Candidates: 14 crystals of four elements. Target maximum zone-centre phonon frequency without LO shift 210.5 cm⁻¹ ± 20.0 cm⁻¹. One calculation per candidate, SevenNet-l3i5, SevenNet. Candidates with their bulk modulus, as calculated before:

<table>
<tr><th>candidate</th><th>structure</th><th>bulk modulus (GPa)</th></tr>
<tr><td>Mg2SnPBr3</td><td>P4/mmm</td><td>51.55</td></tr>
<tr><td>MgBeSi2As4</td><td>I-4</td><td>64.55</td></tr>
<tr><td>Ba2SrNb3O9</td><td>Cmmm</td><td>168.18</td></tr>
<tr><td>ZnHgAsBr</td><td>P3m1</td><td>16.07</td></tr>
<tr><td>Al2GaB3N6</td><td>P3m1</td><td>223.26</td></tr>
<tr><td>BaPd2AsP</td><td>P4mm</td><td>59.68</td></tr>
<tr><td>Cr2WMoN4</td><td>P3m1</td><td>327.47</td></tr>
<tr><td>Y2ScInN4</td><td>R3m</td><td>174.83</td></tr>
<tr><td>ScGaInN3</td><td>P3m1</td><td>184.77</td></tr>
<tr><td>HfWMo2N4</td><td>P2/m</td><td>303.17</td></tr>
<tr><td>HfTi3TaN5</td><td>R3m</td><td>268.30</td></tr>
<tr><td>GaCoCuSb</td><td>Pmc2_1</td><td>94.59</td></tr>
<tr><td>ZrTaNb2N4</td><td>Pmm2</td><td>292.69</td></tr>
<tr><td>Cd3CuSn2O8</td><td>Pm</td><td>116.25</td></tr>
</table>

Among crystals of four elements, those with a higher bulk modulus have mostly had a higher maximum zone-centre phonon frequency without LO shift in earlier results, so the search uses bulk modulus as a guide.

1. Run 1, MgBeSi2As4: maximum zone-centre phonon frequency without LO shift 437.0 cm⁻¹.
2. Too high, so the search moves to a lower bulk modulus. ZnHgAsBr, with 16.07 GPa, gives 216.8 cm⁻¹.

That meets the target of 210.5 cm⁻¹, so this crystal is the one looked for. Stopped after two runs.